### A target band gap among crystals that contain fluorine

Among 10 crystals that contain fluorine, I looked for one with a band gap of 13.256 eV, give or take 0.400 eV. Each candidate was calculated separately with GLLB-SC in GPAW 26.7.0. For the geometries, I used structures that had already been relaxed with r2SCAN, a different method.

Known mean atomic mass for all candidates:

| candidate | structure | mean atomic mass (u) |
|---|---|---|
| Hg2IF | I4mm | 136.77 |
| CsCdF3 | cubic perovskite | 60.46 |
| BiF3 | Fm-3m | 66.49 |
| Ca2OF2 | Cmmm | 26.83 |
| BiF3 | ReO3 type | 66.49 |
| Ga4P3F3 | Cm | 42.88 |
| BeF2 | P6_222 | 15.67 |
| SnPbI2F2 | P4mm | 102.95 |
| SbF3 | Fm-3m | 44.69 |
| Sr2CdSe2F2 | P-4m2 | 69.08 |

For crystals that contain fluorine, earlier results suggest that those with a higher mean atomic mass mostly have a smaller band gap. That helps narrow down which candidate to try.

Starting with SbF3, the calculated band gap is 6.550 eV. Too low means going to a lower mean atomic mass. For BeF2 (mean atomic mass 15.67 u) the result is 14.601 eV. Drawing a straight line through the previous two points, the target should be near a mean atomic mass of 20.52 u. The nearest remaining candidate is Ca2OF2, at 26.83 u, which gives 6.730 eV. After three runs, I have to report that the search came up empty. The results and the search rule both point to a mean atomic mass somewhere between 15.67 u and 26.83 u, and there's no untried candidate in that interval. BeF2's value of 14.601 eV was the nearest we got.